We want to find the biaxial strain in the (001) plane at which Pb2SeS (P4/mmm) has an in-plane stress of -1.596 GPa, give or take 0.300 GPa. To get there, we run PET-MAD-S 1.6 in UPET. The runs are limited to -2.4, -1.2, +1.2 and +2.4 %, with nothing in between.

First try: +1.2 %, which gives 1.482 GPa. We know that more stretching needs more tensile stress. With the current value too high, the sensible next step is -2.4 %, and that gives -3.784 GPa. A linear estimate based on the last two runs says about -0.9 %. The nearest setting we have is -1.2 %, giving -1.742 GPa. That's within the tolerance of the target, so we can stop here.